We search 15 crystals of the NiAs type for one with a density of 8.9 g/cm³, within 0.2 g/cm³. Each candidate is calculated separately with PET-OMat-S in UPET.

We already have the mean atomic mass for each crystal, listed below.

```
candidate,mean atomic mass (u)
CdS,72
InAu,156
ZrTe,109
FeSe,67
FeS,44
ScTe,86
TiSb,85
CaTe,84
ZrSe,85
AlN,20
PdTe,117
MoC,54
MnBi,132
AlRh,65
ZrS,62
```

Earlier results show a trend for crystals of the NiAs type. A higher mean atomic mass usually comes with a higher density. We choose candidates with this in mind.

The search begins with InAu. The result is 11.0 g/cm³.

Above target. ZrTe has a lower mean atomic mass, 109 u, and gives 7.6 g/cm³.

From the last two results, a straight line gives about 127 u for the mean atomic mass. We take MnBi (132 u) and get 9.5 g/cm³.

A line through the last two points suggests a mean atomic mass of roughly 125 u. Among those left, PdTe is closest at 117 u and gives 8.8 g/cm³.

This crystal is the one we were looking for.